The runs below search for the pressure that gives SrZrAl2O6 (I-42m) a mean nearest-neighbour distance of 1.9703 Å, allowing 0.0010 Å either way. They were done with PBEsol in VASP 6.6.1. The data set contains runs for 0, 2.5, 5 and 10 GPa, and for no other settings.

The search starts at 0 GPa, where the result is 1.9781 Å.

Because pressure usually brings the atoms closer together, a value that is too high tells us which side to search next. The next setting is 2.5 GPa, with a result of 1.9708 Å. The result is within the tolerance, so the search stops here.